Calculations with MACE-MPA-0 in MACE are used to find the biaxial strain in the (001) plane that brings the mean nearest-neighbour distance of NaNiO2 (C2/m) to 2.046 Å within 0.001 Å. Calculations are available only at the following settings: -1.5, -0.75, 0, +0.75 and +1.5 %.

The search begins at −0.75 %, which gives 2.033 Å.

At this stage the result is too low. It is known that stretching a crystal usually moves its atoms apart. The search therefore moves to +0.75 %, where the value is 2.045 Å. This meets the tolerance, and the search is complete after two runs.